**Biaxial strain in the (010) plane and the minimum direct gap of SiGe5N8 (Pm)**

The task is to find the biaxial strain in the (010) plane that brings the minimum direct gap of SiGe5N8 (Pm) to 2.85 eV. A deviation of up to 0.03 eV is accepted. We use r2SCAN in VASP. The available settings are -0.75, 0, +0.75 and +1.5 %. No others can be used.

At 0 %, the first run yields 3.02 eV.
This lies above the target. To learn which way to go, a second run follows at +0.75 %. It yields 2.83 eV.
This meets the target of 2.85 eV within the tolerance. The search ends after two runs.
An interpolation between the runs gives about +0.671 % for exactly 2.85 eV.